Screening crystals that contain zinc for a required volume per atom

The task is to find which of 15 crystals that contain zinc has a volume per atom of 18.866 Å³, within 0.700 Å³. The volume per atom is computed with PBEsol in Quantum ESPRESSO, one candidate at a time. We already have the mean atomic mass for all candidates, as listed here.

| candidate | structure | mean atomic mass (u) |
|---|---|---|
| Zn3CdTe4 | Cm | 102.4 |
| MgZnSn2O6 | R3 | 42.3 |
| Zn5Hg2TeS6 | R3m | 74.9 |
| LiZn | Fd-3m | 36.2 |
| MgZnAl4Se8 | F-43m | 59.2 |
| Mg2ZnCoF8 | P-1 | 27.1 |
| ZnCd2Te2Se | Imm2 | 104.1 |
| Zn3Be2Se2S3 | R3m | 46.8 |
| ZnAgPO4 | I-4 | 38.3 |
| Zn6SeS5 | P3m1 | 52.6 |
| Mg4ZnO5 | C2/m | 24.3 |
| Zn2AlIn3O8 | R-3m | 45.0 |
| La2Zn6Ge3 | P-62m | 80.7 |
| ZnCd3S4 | Pm | 66.4 |
| Zn2TeSe | Pmn2_1 | 84.3 |

We rely on a trend seen earlier for crystals that contain zinc: where the mean atomic mass is higher, the volume per atom is mostly larger as well. This helps decide which candidate comes next.

We start with LiZn. It gives 13.796 Å³. The result falls short, so we pick Zn6SeS5, with a higher mean atomic mass of 52.6 u. Its result is 19.662 Å³. The last two results, joined by a straight line, indicate a mean atomic mass of about 50.4 u. The next candidate is therefore Zn3Be2Se2S3, whose mean atomic mass of 46.8 u is closest, and the calculation gives 18.321 Å³. This is close enough to the target, and the search among the candidates ends here after three runs.